# The effective hole mass across crystals of three elements and the search for a target value

The task is to find, among 10 crystals of three elements, a crystal whose effective hole mass is 0.254 mₑ, within 0.030 mₑ. Each candidate is calculated in turn with WC as implemented in PySCF 2.15.1. Prior to these calculations, the structures were relaxed with PBEsol. For each candidate, the minimum direct gap from earlier calculations is given in the table below.

| candidate | structure | minimum direct gap (eV) |
|---|---|---|
| Cd2SeS | P3m1 | 0.54 |
| Ga3AlN4 | P-43m | 2.26 |
| LaNiSb | half-Heusler | 0.80 |
| Rb4Br3Cl | Im-3m | 4.17 |
| InBN2 | P-4m2 | 0.82 |
| In4SeS3 | Pm | 1.30 |
| GaAl3N4 | P-43m | 3.33 |
| Cd2SeS | P-4m2 | 0.63 |
| Sc3AlN4 | P-43m | 2.45 |
| Tl3AsS3 | R3m | 0.65 |

For crystals of three elements, earlier results indicate that the effective hole mass is mostly larger when the minimum direct gap is larger. The search makes use of this. For Tl3AsS3, the first candidate, the effective hole mass comes out as 0.351 mₑ. With the result above the target, we continue with Cd2SeS (P3m1), whose minimum direct gap is smaller at 0.54 eV. It gives 0.230 mₑ. No further crystals need to be examined, since this one meets the target within the tolerance.